**Search over strain along [010] under uniaxial stress for a target volume per atom in TiTaNb2C4 (P2/m)**

The task was to find the strain along [010] under uniaxial stress at which the volume per atom of TiTaNb2C4 (P2/m) reached 11.10 Å³, within 0.01 Å³. This was determined with r2SCAN calculations in the unnamed code. Runs were possible only at 0, +1.2, +2.4 and +3.6 %.

The search started at +3.6 %, which gave 11.17 Å³. The last result was too high. The next setting, +2.4 %, was chosen on the side indicated by the fact that stretching a crystal usually gives it more volume. It gave 11.10 Å³. That value lay within the tolerance, and the search was closed.